**Dependence of the lattice parameter a of Mo (bcc) on the pressure**

To find the pressure for which the lattice parameter a of Mo (bcc) is 3.0970 Å (within 0.0030 Å), I ran a series of spline MEAM calculations in LAMMPS 22 Jul 2025. Only 0, 5, 10 and 20 GPa can be used as settings.

Starting at 0 GPa, I obtain 3.1674 Å. At this point the result was too high. It is known that pressure usually shortens the lattice parameters, so the next run used 5 GPa and gave 3.1466 Å. Drawing a straight line through the two most recent results puts the target at roughly 16.9 GPa. The nearest setting I can use is 20 GPa. It gives 3.0981 Å. This is within the tolerance of the target, so I stopped the search here.

All runs discussed above are listed in the table that follows, from first to last.

| pressure (GPa) | a (Å) |
|---|---|
| 0 | 3.1674 |
| 5 | 3.1466 |
| 20 | 3.0981 |